We look for the share of Al replaced by In that brings the bulk modulus of ScAl3O6 (R3) to 219.14 GPa, within 2.00 GPa, using PBEsol calculations in VASP 6.6.1. Only the settings 0, 33.3, 66.7 and 100 % are available for calculation.

The first run, at 66.7 %, gives 181.11 GPa. That is too low, and one run does not show which way to go, so we try 33.3 %. It gives 205.20 GPa. Drawing a straight line through the two latest points puts the target near 14 %. At 0 %, the nearest setting we can use, the value is 218.99 GPa. This one is within the tolerance, and the search finishes.